Finding the biaxial strain in the (0001) plane that gives TaNb2N3 (P-6m2) a chosen volume per atom

In this part I wanted to find out at which biaxial strain in the (0001) plane the volume per atom of TaNb2N3 (P-6m2) reaches 10.51 Å³, within 0.05 Å³. To answer this I ran calculations with PET-OMat-S in UPET. The settings available to me were -3, -1.5, 0, +1.5 and +3 %, and no others.

For a starting point I chose 0 %. This gave 11.05 Å³. The value so far was too high. Since stretching a crystal usually gives it more volume, I moved to -1.5 %, which gave 10.79 Å³.

A straight line through the last two runs reaches the target at about -3.1 %. The nearest setting I could use was -3 %, and it gave 10.54 Å³. Since this lies within the tolerance, I took it as the final result and stopped.